### Determination of the pressure at which SnO2 (rutile) attains a specified mean nearest-neighbour distance

At which pressure does the mean nearest-neighbour distance of SnO2 (rutile) come to 2.011 Å, to within 0.002 Å? This is answered here by LDA calculations using Quantum ESPRESSO 7.5. No settings other than 0, 4, 8 and 12 GPa are available for runs.

The first run, at 0 GPa, gives 2.045 Å.
Because pressure usually brings the atoms closer together, a value that is too high indicates on which side the search should continue. Accordingly, 8 GPa is tried next, and 2.012 Å is obtained.
Agreement with the target within the tolerance is reached, and the search is closed, two runs having been made.